Screening crystals of three elements for a target band gap

The task is to find, among 14 crystals of three elements, a crystal whose band gap is 0.8 eV, with a tolerance of 0.1 eV. Each candidate is calculated in turn using PBE+D3 in SIESTA.

For each candidate, the formation energy is already known from previous calculations. These values are collected below.

```
candidate,structure,formation energy (eV/atom)
CsRbO2,Pmmn,-1.2682
GaInSb2,Ima2,-0.1340
Cd5Te4Se,R3m,-0.3873
NaHO,Pbcm,-1.4658
AlAgTe2,I-42d,-0.2992
Ga3In2N5,C2,-0.4048
B2PN,Cm,-0.5166
AlGa5P6,Cm,-0.4620
Li4AsH,I4_1/a,-0.5899
MgZn2O3,Cm,-2.0051
MgSiN2,R3m,-1.0591
ZnCdSe2,Pmc2_1,-0.5929
AlIn3P4,P-43m,-0.3398
AlGa5Sb6,Cm,-0.1545
```

The choice is guided by earlier results for crystals of three elements, in which those with a higher formation energy mostly have a smaller band gap.

The search begins with B2PN, for which the calculation gives 0.0 eV. Since the value falls short of the target, the next candidate should have a lower formation energy. This is MgSiN2, at −1.0591 eV/atom, which yields 1.5 eV. The last two results, taken on a straight line, point to a formation energy of about −0.8059 eV/atom. We therefore take ZnCdSe2, whose formation energy of −0.5929 eV/atom is nearest, and obtain 1.1 eV. That is too high, so the next candidate is a crystal with a higher formation energy: Li4AsH, whose formation energy is −0.5899 eV/atom. It gives 0.8 eV. That matches the target, 0.8 eV, and the search ends here.